The task is to find which of 14 crystals that contain aluminium has a mean nearest-neighbour distance of 1.999 Å, within 0.030 Å. The mean nearest-neighbour distance is calculated with SevenNet-l3i5 in SevenNet 0.13.0, one candidate at a time.

The following table lists the known mean atomic mass of every candidate.

| candidate | structure | mean atomic mass (u) |
|---|---|---|
| Al2Ga2PN3 | Fmm2 | 33 |
| LaAlS3 | cubic perovskite | 52 |
| Al4NiAg2Ir | Pmm2 | 72 |
| AlBN2 | R3m | 16 |
| NbAlO4 | Cmmm | 31 |
| ScZr3HfAlN2 | P3m1 | 69 |
| LaAlPbO4 | I4mm | 62 |
| TiAl6Ru3 | Amm2 | 51 |
| Ta3Al3C5 | P6_3/mmc | 62 |
| Al2Pt9Ge | P-3m1 | 157 |
| AlGaAu2O4 | P-3m1 | 69 |
| AlRe2B2 | Cmmm | 84 |
| Al7Pd3 | Im-3m | 51 |
| Zr10AlCd6Sn | P-31m | 96 |

Among crystals that contain aluminium, a higher mean atomic mass has mostly gone together with a larger mean nearest-neighbour distance in earlier results, and the search makes use of this.

The first candidate is Zr10AlCd6Sn, whose mean nearest-neighbour distance comes out as 2.943 Å.

The result lies above the target. We therefore turn to a crystal with a lower mean atomic mass, namely AlBN2 (16 u), and obtain 1.659 Å.

A straight line through the last two results puts the target at a mean atomic mass of about 37 u. Of the remaining candidates, Al2Ga2PN3 comes nearest, at 33 u, and it gives 1.984 Å.

This crystal satisfies the search, which ends here after three runs.